Setting the volume per atom of Cd6TeSe2S3 (Cm) through the choice of strain along [100] under uniaxial stress

Which strain along [100] under uniaxial stress gives Cd6TeSe2S3 (Cm) a volume per atom of 26.461 Å³, within 0.007 Å³? Runs with LDA in VASP settle it. Calculations are limited to the settings -1, -0.5, 0, +0.5 and +1 %.

A first calculation at +0.5 % yields 26.561 Å³. So far the result is too high, and stretching a crystal usually gives it more volume. The search therefore moves to -0.5 % and obtains 26.493 Å³. From a straight line through the last two points, the target lies at about -0.97 %. At -1 %, the nearest available setting, the run gives 26.457 Å³. That meets the target 26.461 Å³ within the tolerance. Search complete after three runs.

The following table gives every run described above, listed in the order of execution.

| strain (%) | volume per atom (Å³) |
|---|---|
| 0.5 | 26.561 |
| -0.5 | 26.493 |
| -1 | 26.457 |